Using mBJ in VASP 6.6.1, we calculate the band gap of 14 crystals of space group R-3 one by one until one comes within 0.200 eV of 11.038 eV. Before these calculations, all structures were relaxed with PBE. We already have the mean atomic mass for each candidate, so we list it here:

<table>
<tr><th>candidate</th><th>mean atomic mass (u)</th></tr>
<tr><td>MgSnB2O6</td><td>26</td></tr>
<tr><td>La2SnPbO6</td><td>70</td></tr>
<tr><td>Al3GaO6</td><td>25</td></tr>
<tr><td>LiPF6</td><td>19</td></tr>
<tr><td>MgTiO3</td><td>24</td></tr>
<tr><td>TaPb2BiO6</td><td>90</td></tr>
<tr><td>CaSnB2O6</td><td>28</td></tr>
<tr><td>TaNbH2O6</td><td>37</td></tr>
<tr><td>MgSiO3</td><td>20</td></tr>
<tr><td>NaSbO3</td><td>39</td></tr>
<tr><td>SrSnB2O6</td><td>32</td></tr>
<tr><td>CdSnO3</td><td>56</td></tr>
<tr><td>ZnGeO3</td><td>37</td></tr>
<tr><td>CaTiO3</td><td>27</td></tr>
</table>

Among crystals of space group R-3, a higher mean atomic mass has mostly gone together with a smaller band gap in earlier results, which helps guide the choice here. First up is CaSnB2O6, with a band gap of 5.301 eV. That is too low, so we pick a crystal with a lower mean atomic mass next: MgSiO3, whose mean atomic mass is 20 u. It gives 7.591 eV. That is too low. The next candidate, LiPF6, has a lower mean atomic mass (19 u) and gives 11.119 eV. This crystal meets the target of 11.038 eV within the tolerance, and the search ends.